The task is to find the pressure at which InP (zinc blende) has a band gap of 0.698 eV, within 0.010 eV, using PBEsol calculations in ABINIT. Here the choice is restricted: a run can be set up at 0, 1, 2 and 3 GPa, but nowhere else.

At 1 GPa, the starting point, the result is 0.625 eV. Since the result falls short and one run cannot tell the direction, another run at 3 GPa is made. The result is 0.765 eV. Going by a straight line through the last two runs, the target should be near 2.0 GPa. The nearest setting, 2 GPa, produces 0.697 eV. Close enough: the search is complete.